We want the pressure at which the band gap of Al2B2PN3 (Pmm2) comes to 1.55 eV, give or take 0.01 eV, and we are finding it with rev-vdW-DF2 in Quantum ESPRESSO 7.5. We can carry out the calculations at 0, 0.5, 1 and 2 GPa, and at no other settings.

The first run, at 0 GPa, gives 1.57 eV. A value that is too high from the very end of the range narrows things down to one side. Our next run therefore used 1 GPa, and it returned 1.50 eV. A straight line through the last two runs reaches the target at about 0.29 GPa. The nearest setting we can use is 0.5 GPa, which gives 1.55 eV. This meets the target of 1.55 eV within the tolerance, and the search is finished.